## Finding the number of layers that gives SnO (P4/nmm) a chosen minimum direct gap

The target is a minimum direct gap of 2.3 eV for SnO (P4/nmm), within 0.1 eV, and the variable to adjust is the number of layers. Each run was a calculation with PBE+D3(BJ) in CP2K 2026.2. The calculations were limited to the settings 1, 2, 3 and 5 layers. Any answer therefore refers to one of these values rather than to a point in between.

The search began with a run at 3 layers, giving 1.9 eV. Since this is too low and a single run gives no direction, a second run followed at 2 layers, giving 2.2 eV. Since this is within the tolerance, the search stopped at this point, having taken two runs.